Among 12 single layers, I searched for an ionisation energy of 7.48 eV within 0.06 eV, running PBE+D3(BJ) in GPAW for one candidate at a time.

Each candidate already has a calculated band gap from earlier work. These are the values:

```
candidate,band gap (eV)
Ga3Se2S,2.166
AsI3,2.227
SbPO4,4.386
Hf2TiSe6,0.000
NbS2Cl2,1.633
YBr3,4.051
Hg6Si2O7,2.246
Cu2WS4,1.607
ZrHf2S6,1.150
NbSe2Br2,1.062
YSbI6,2.758
MnPbI2Cl2,1.944
```

Previous results for single layers say that a larger band gap mostly means a higher ionisation energy, at least within this group. The search relies on that.

The calculated ionisation energy of Cu2WS4, the first candidate, is 5.67 eV. That is below target. Next is YBr3, with a larger band gap of 4.051 eV. Result: 7.51 eV. This crystal meets the target within the tolerance. Total: two runs.